## Finding a crystal with a given ionisation energy among films that contain chlorine

Among 10 films that contain chlorine, we looked for a crystal whose ionisation energy came to 8.2 eV, to within 0.1 eV, running HSE06@PBE in GPAW for one candidate at a time. We did not relax the structures in these runs. That had been done beforehand with r2SCAN. Here is the band gap for each candidate, as known from earlier calculations.

```
candidate       crystal structure    film  band gap (eV)
CsGeBr2Cl(010)                 Cm   8.0 Å          3.960
InCl(100)                    Cmcm   4.3 Å          3.290
CsICl2(10-10)                R-3m   3.6 Å          4.036
ZrBN2Cl(100)                I-4m2   5.9 Å          3.375
PbCl2(010)                   Pnma   9.0 Å          4.544
NaCl(001)               rock salt  14.0 Å          6.398
CaClF(11-20)             P6_3/mmc   7.9 Å          6.901
YClO(100)                  P4/nmm   7.7 Å          6.014
BaCl2(010)                   Pnma   4.7 Å          7.088
Cs2SnCl6(111)               Fm-3m  17.9 Å          4.138
```

Earlier results for films that contain chlorine showed that those with a larger band gap mostly had a higher ionisation energy. We used that to guide the choice.

We picked InCl(100) to start with, and it came out at 6.0 eV. With the result below the target, we chose BaCl2(010), which had a larger band gap at 7.088 eV, and got 8.8 eV. We drew a straight line through the last two points, which hit the target at a band gap of about 6.274 eV. The closest remaining candidate was NaCl(001) (6.398 eV), and it came out at 7.7 eV. Going by a straight line through the two latest results, we wanted a band gap near 6.712 eV. That pointed to CaClF(11-20), with 6.901 eV, which gave 8.2 eV. That matched the target of 8.2 eV, and the search ended after four runs.